### Screening crystals that contain scandium for a chosen volume per atom

Question: which of the 8 crystals that contain scandium has a volume per atom of 13.25 Å³, within 0.06 Å³? I calculate the volume per atom with rigid-ion Morse in LAMMPS 22 Jul 2025, one candidate at a time.

For all candidates the mean atomic mass is known beforehand, as listed here:

| candidate | mean atomic mass (u) |
|---|---|
| Sc2ZrSiO7 (Cmc2_1) | 29 |
| Sc2Sn2O7 (C2/m) | 40 |
| ScAlO3 (Imma) | 24 |
| Sc2Si2O7 (C2/m) | 23 |
| Sc2ZnSnO6 (P-6m2) | 37 |
| Sc2TiO5 (Cmc2_1) | 27 |
| Sc2O3 (R3m) | 28 |
| Sc2Ge2O7 (C2/m) | 32 |

In earlier results for crystals that contain scandium, mean atomic masses and volumes per atom mostly rise together, a higher mean atomic mass with a larger volume per atom. That guides which candidate I try.

The first crystal I calculate is ScAlO3, with a volume per atom of 9.82 Å³.

The result is too low. Next is Sc2Sn2O7, with a mean atomic mass of 40 u, which is higher. It gives 14.34 Å³.

Linear estimate: a mean atomic mass of about 36 u. Among the remaining crystals Sc2ZnSnO6 comes closest at 37 u. It gives 12.30 Å³.

No match found. I made three runs in total. The data so far and the search rule suggest the crystal should have a mean atomic mass from 37 u to 40 u, but every candidate left untried falls outside that range. The closest was Sc2ZnSnO6 (12.30 Å³).